Cd2TeSe (P3m1): setting the ionisation energy by varying the thickness of a film with (11-20) faces

The aim is to find the thickness of a film with (11-20) faces that brings the ionisation energy of Cd2TeSe (P3m1) to 5.562 eV, with a tolerance of 0.010 eV. Runs were done with PBE in Quantum ESPRESSO 7.5. Structural relaxation was done separately with PBEsol, and the relaxed structures were used as input. Only a fixed set of settings can be used for the runs, namely 6.7, 8.9, 11.1 and 13.3 Å.

The initial run was done at 8.9 Å and yields 5.533 eV. As the result is too low and the direction is not yet clear from one point, 6.7 Å was tried as well. This gives 5.562 eV. The result is close enough to the target of 5.562 eV, and two runs were needed in total.